The question is which biaxial strain in the plane normal to [001] gives ZnO (wurtzite) a volume per atom of 11.98 Å³, within 0.02 Å³. Runs at several settings with PBEsol in the unnamed code answer it. For reference, the available settings are 0, +0.6, +1.2, +1.8, +2.4 and +3 %, and no others.

A first run is made at 0 %. The result is 11.78 Å³.

The value so far is too low. Since stretching a crystal usually gives it more volume, the next run moves to +1.8 %, which gives 11.98 Å³.

The result meets the target within the tolerance, which ends the search after two runs.